## Crystals that contain platinum: screening by density

Among 12 crystals that contain platinum, one with a density of 8.215 g/cm³ within 0.200 g/cm³ is sought. LDA calculations in VASP 6.6.1 treat one candidate at a time. For every candidate the mean atomic mass is available beforehand:

```
candidate             mean atomic mass (u)
Au3Pt4 (R3m)                        195.89
LiPt2Ge (Heusler)                   117.43
PtRh2Ru3 (P3m1)                     117.35
Nb3AlPtMo3 (Pmm2)                    98.58
Al2PtRh (P4/mmm)                     87.99
Pt2Si (I4/mmm)                      139.41
Pt4Si3Ge (R3m)                      117.15
YInPt (P-62m)                       132.94
PtGe2 (Pnnm)                        113.45
PtSiC (half-Heusler)                 78.39
ZnPtSi2 (P-3m1)                      79.16
Fe4CoNiPt2 (R3m)                     91.40
```

Among crystals that contain platinum, a higher mean atomic mass has mostly gone with a higher density in earlier results. The choice of the next candidate relies on this, within crystals that contain platinum only.

The search begins with Fe4CoNiPt2, whose density comes out at 12.646 g/cm³.

The result exceeds the target. Next is ZnPtSi2, whose mean atomic mass is lower at 79.16 u, and it gives 8.149 g/cm³.

This matches the target of 8.215 g/cm³ within the tolerance, so the crystal is the one looked for.